# Transverse speed of sound among crystals that contain bismuth

Among 11 crystals that contain bismuth, one is sought whose transverse speed of sound equals 2.0 km/s, to within 0.1 km/s. Candidates are calculated one after another with SevenNet-0, using SevenNet. Each candidate's mean atomic mass has been determined previously and is shown below.

\begin{tabular}{lr}
\hline
candidate & mean atomic mass (u) \\
\hline
Y2ScBiO6 (R3) & 52.77 \\
YBiO3 (P3m1) & 69.18 \\
Na6BiAs (P-6m2) & 52.73 \\
AlGaBiSb (Pmm2) & 106.86 \\
Ga6BiPO14 (R3m) & 40.10 \\
KBiTe2 (R-3m) & 125.82 \\
La2TiBiO6 (R3) & 63.07 \\
Nb3Bi (Pm-3n) & 121.92 \\
NaFe4BiO8 (R3m) & 41.67 \\
InNi2AgBi (P3m1) & 109.81 \\
LaAl2BiO6 (P4/mmm) & 49.78 \\
\hline
\end{tabular}

In crystals that contain bismuth, a higher mean atomic mass has usually been associated with a lower transverse speed of sound. This observation, limited to crystals that contain bismuth, guides the order in which candidates are examined.

The first calculation concerns KBiTe2 and yields a transverse speed of sound of 1.4 km/s.

Because this value is below the target, the next calculation concerns AlGaBiSb, whose mean atomic mass is lower, at 106.86 u. It returns 1.6 km/s.

Joining the last two results by a straight line indicates a mean atomic mass of roughly 68.94 u for the target. The nearest remaining candidate is YBiO3 (69.18 u), which gives 2.1 km/s.

This crystal is therefore the one sought, and the search concludes.